Goal: a longitudinal speed of sound of 8.793 km/s, within 0.100 km/s, among 13 crystals that contain carbon. The longitudinal speed of sound comes from HSE06 calculations in the unnamed code, one candidate at a time. Earlier calculations provide the volume per atom for all candidates, listed here.

```
candidate  structure  volume per atom (Å³)
Zr2VC3         P-3m1                  11.4
Hf3C2N        I4/mmm                  12.2
YScCO         P6_3mc                  15.3
Ti7TaC4          R3m                  13.3
HfTa2SiC4       P3m1                  13.5
HfTa3CN3       Pm-3m                  10.9
CO2            I-42d                   7.5
ZrNbC2         P-3m1                  11.9
TiAlWC         P-3m1                  13.3
Nb4CN3          Fmm2                  10.8
ZrTa3C4         Pmmm                  11.4
ZrTaC2          R-3m                  11.8
Y2C             R-3m                  23.1
```

Among crystals that contain carbon, the volume per atom and the longitudinal speed of sound have mostly moved in opposite directions in earlier results: where the volume per atom is larger, the longitudinal speed of sound is usually lower. The search uses this as a guide.

The first candidate is ZrTaC2, and its longitudinal speed of sound comes out as 7.509 km/s.

Too low, so I pick CO2, whose volume per atom is smaller at 7.5 Å³. Its result is 10.394 km/s.

The last two results, on a straight line, call for a volume per atom near 9.9 Å³. Nb4CN3 comes closest with 10.8 Å³ and gives 8.750 km/s.

The target is met by Nb4CN3, with 8.750 km/s, after three runs in all.